This search looks for the pressure that gives Ni4SiGe (P-6m2) a lattice parameter c of 4.979 Å, with a tolerance of 0.004 Å. All runs use PET-MAD-S 1.6 in UPET. The available settings are limited to 0, 2.5, 5 and 7.5 GPa.

The run at 5 GPa comes first and gives 4.925 Å. It is known that pressure usually shortens the lattice parameters. The value so far being too low, 0 GPa was chosen next and gave 4.977 Å. The target is reached at 0 GPa, with 4.977 Å. In total, two runs were needed.